The density of KTaO3 (cubic perovskite) depends on the biaxial strain in the (001) plane, and r2SCAN runs in GPAW are used to find where it reaches 6.879 g/cm³, within 0.030 g/cm³. The workflow accepts -2.4, -1.2, 0, +1.2 and +2.4 % as settings and no others.

The first run, at -1.2 %, gives 7.147 g/cm³. 0 % is chosen next because the value is too high and stretching a crystal usually lowers its density. The calculation returns 7.007 g/cm³. The last two runs define a straight line that meets the target at about +1.1 %. The nearest possible setting, +1.2 %, yields 6.870 g/cm³. The result matches the target 6.879 g/cm³ within the tolerance, so no further runs are needed.

The table below lists all runs described above, in the order in which they were made.

| strain (%) | density (g/cm³) |
|---|---|
| -1.2 | 7.147 |
| 0 | 7.007 |
| 1.2 | 6.870 |